**Looking through crystals that contain fluorine for a given band gap**

This section describes a search among 9 crystals that contain fluorine for a band gap of 3.12 eV, allowing 0.20 eV. Candidates are calculated one at a time with mBJ in VASP 6.6.1. The geometries entering these calculations come from an earlier relaxation with r2SCAN. Before the search begins, the mean atomic mass is known for all candidates. The values are listed below.

```
candidate	mean atomic mass (u)
K2SnF6 (Fm-3m)	34.54
Cs2SnPbF6 (P4/mmm)	70.57
Rb2KInF6 (Fm-3m)	43.88
Rb2KAsF6 (Fm-3m)	39.89
Na2H3CO4F (P2_1/m)	13.09
ZnAgF3 (cubic perovskite)	46.05
Rb2SnPbF6 (P4/mmm)	61.08
K2SnPbF6 (P4/mmm)	51.81
BiOF (P4/nmm)	81.33
```

To guide the choice, we rely on earlier results for crystals that contain fluorine: in these, a higher mean atomic mass is mostly found together with a smaller band gap.

The first candidate is ZnAgF3. Its band gap is 4.42 eV. Too high. Following the rule of thumb, we move to a higher mean atomic mass and calculate Rb2SnPbF6 (61.08 u), which gives 3.11 eV. Since the result falls within the tolerance, the search ends with this crystal.